Finding the thickness of a film with (110) faces that gives AlAs (zinc blende) a chosen band gap

The aim is to find the thickness of a film with (110) faces that gives AlAs (zinc blende) a band gap of 1.848 eV, to within 0.050 eV. Runs with PBEsol in GPAW 26.7.0 settle the question. Runs are available only at the following settings: 4, 8, 12.1 and 16.1 Å.

The search starts at 12.1 Å, which gives 0.912 eV. The value is below the target, and a single run cannot tell the direction. A second run at 4 Å gives 1.852 eV. That falls within the tolerance, which completes the search in two runs.